For NaLiO (P4/nmm), we vary the biaxial strain in the (001) plane and calculate the band gap with mBJ in VASP until it meets 6.451 eV, within 0.010 eV. The crystal structures come from a prior relaxation with PBEsol. For this question, the workflow performs runs at -2.4, -1.6, -0.8 and 0 % and at no intermediate setting.

The first run, at 0 %, gives 6.236 eV. Because the first run already sits at an extreme setting and its value is too low, the search can only move in one direction. The next run takes -1.6 % and yields 6.374 eV. The last two runs, joined by a straight line, point to roughly -2.49 %. At -2.4 %, the nearest available setting, the result is 6.445 eV. That is within the tolerance, which ends the search after three runs.